Using VASP with r2SCAN, we vary the strain along [0001] under uniaxial stress for WSi2 (P6_222) until its refractive index at 193 nm comes to 2.576, within 0.008. The setting can take the values -1, 0, +1 and +2 %, and runs at intermediate settings are not possible.

The search begins at +2 %, which gives 2.508.
Run one was made at the edge of the available settings. Its value was too low, which leaves settings on one side only. Setting +1 % comes next and gives 2.525.
Going further in the same direction, the run at 0 % gives 2.561.
Right direction, not far enough: we move on to -1 % and obtain 2.603.
The search ends without a match. Settings -1 % and 0 % are neighbours, and their results enclose 2.576, yet both fall outside the tolerance. Closest is 0 % at 2.561. Linear interpolation puts the target near -0.4 %.